Which of 16 crystals of three elements has a transverse speed of sound of 1.442 km/s, within 0.100 km/s? The transverse speed of sound is calculated with PBEsol in Quantum ESPRESSO, one candidate at a time. Each candidate's mean atomic mass, known beforehand, is given below.

| candidate | mean atomic mass (u) |
|---|---|
| PdRuGe (half-Heusler) | 93.37 |
| SrMnO3 (cubic perovskite) | 38.11 |
| MgCdTe2 (P-4m2) | 97.98 |
| Mg5ZnSe6 (C2/m) | 55.06 |
| MgZnO2 (P4/nmm) | 30.42 |
| Cs4ClF3 (Pm-3m) | 78.01 |
| CsK3I4 (Pm-3m) | 94.73 |
| Hf5GeN8 (Pm) | 76.94 |
| CaFe2As2 (I4/mmm) | 60.32 |
| Cd2HgTe3 (I-4m2) | 134.70 |
| InNi3N (Pm-3m) | 60.98 |
| Cd4Se3S (P3m1) | 89.83 |
| AlPO4 (I-4) | 20.33 |
| CsCdH3 (cubic perovskite) | 49.67 |
| Sc3AlO (Pm-3m) | 35.57 |
| LaSnPb2 (P4/mmm) | 168.00 |

In earlier results for crystals of three elements, mean atomic mass and transverse speed of sound mostly move in opposite directions. A candidate with a higher mean atomic mass is therefore expected to have a lower transverse speed of sound. First: Cd4Se3S. Result: 1.679 km/s. Above the target. MgCdTe2 has a higher mean atomic mass, 97.98 u, and gives 1.625 km/s. That is too high, so the next candidate has a higher mean atomic mass: Cd2HgTe3, at 134.70 u. It gives 1.457 km/s. The result lies within the tolerance, so this is the crystal being sought.